## GaP (zinc blende): finding the share of Ga replaced by In that gives the wanted volume per atom

The question is at which share of Ga replaced by In the volume per atom of GaP (zinc blende) reaches 22.717 Å³, within 0.300 Å³. I answered it with calculations using PBEsol in Quantum ESPRESSO 7.5. Keep in mind that calculations could only be done for 0, 25, 50, 75 and 100 %.

First try: 100 %, which gives 25.331 Å³.

With the first run at the end of the range already too high, the search could only move one way. Running 50 % gave 22.565 Å³.

Close enough: the result is within tolerance, and two runs were needed in total.

To hit 22.717 Å³ exactly, interpolation between runs suggests about 52.7 %.